Finding the share of Ga replaced by In that gives Ga2S3 (Cc) a chosen volume per atom

For Ga2S3 (Cc), the question is which share of Ga replaced by In brings the volume per atom to 22.97 Å³ within 0.20 Å³. Calculations with HSE06 in VASP were used to find out. For this part of the report, the only settings that could be modelled were 0, 25, 50, 75 and 100 %.

The first run, at 50 %, gives 24.89 Å³. The result is too high, and a second point is needed to know which way to go. At 75 % the value is 26.07 Å³. The last two runs, joined by a straight line, point to about 9 %. At 0 %, the closest setting to that, the value is 22.10 Å³. A linear estimate from the last two runs puts the target at roughly 16 %, so the next run was at 25 %, the closest setting available. It gives 23.08 Å³. Since this is within the tolerance, the search stopped at this point, having taken four runs.